### Searching crystals that contain indium for a given transverse speed of sound

Among 11 crystals that contain indium, we seek a transverse speed of sound of 3.374 km/s, allowing a deviation of 0.090 km/s. Calculations with MACE-MPA-0 in MACE proceed one candidate at a time.

The following table lists the mean atomic mass of each candidate, which is known beforehand.

```
candidate    structure  mean atomic mass (u)
Lu2In3N5          Immm                    76
InAg6Sn         P4/mmm                   110
Mg2In2HgPb          Pm                   114
Mn2In8CuAg        P422                   100
Na5InSe4        P2_1/m                    55
ScInO3             R32                    42
In3Te2S         I4/mmm                   105
AlGaInSb2As         Cm                    88
Al2Ga3InP6        P3m1                    47
GaInBi2O6        P-6m2                    70
InCuAu2           Pmmm                   143
```

The choice of the next candidate follows a trend seen in earlier results for crystals that contain indium: a higher mean atomic mass mostly comes with a lower transverse speed of sound.

The search starts with Mg2In2HgPb. Its transverse speed of sound is 0.859 km/s. Too low a value calls for a lower mean atomic mass. With 47 u, Al2Ga3InP6 fits, and its calculation yields 3.343 km/s. The result meets the target of 3.374 km/s, so this crystal is the one sought.